**Searching films with (001) faces for a target ionisation energy**

We seek, among 15 films with (001) faces, a crystal whose ionisation energy equals 4.795 eV to within 0.100 eV, calculating the ionisation energy of each candidate in turn with CP2K using LDA.

Previous calculations have established the band gap for each candidate, and the table that follows gathers these results.

```
candidate      crystal structure                    film  band gap (eV)
TlI(001)                       –  8 Å, Tl at the surface            2.9
GeSn(001)                   Pmma         6.2 Å, H-capped            0.9
ZrSiO4(001)                    –   8 Å, O at the surface            4.0
SiGe(001)                   Pmma         5.5 Å, H-capped            1.9
NaAsClF5(001)                  –  8 Å, Cl at the surface            3.5
ZrTiO4(001)                 P2/c                   7.7 Å            2.4
ScInN2(001)             I4_1/amd                   9.1 Å            0.2
Mg2ZnO3(001)                   –  9 Å, Mg at the surface            1.1
RbI(001)                       –  8 Å, Rb at the surface            3.6
SnO2(001)                  Fd-3m                   6.7 Å            1.2
CaMoO4(001)               I4_1/a                  11.3 Å            3.2
Ge(001)                  diamond         7.1 Å, H-capped            1.7
Ga2O3(001)                  C2/m                  11.4 Å            1.1
AlGaO3(001)                 C2/m                  11.1 Å            1.9
PbSe(001)                      –  9 Å, Pb at the surface            0.7
```

Earlier results for films with (001) faces point to a common trend: where the band gap is larger, the ionisation energy is mostly higher as well. This relation guided the choice of candidates. The search starts with ScInN2(001), for which the calculation gives 4.118 eV. As the result falls short of the target, the search turns to a crystal with a larger band gap, namely PbSe(001) (0.7 eV), and obtains 4.770 eV. The crystal thus satisfies the requirement, and the search concluded after two runs.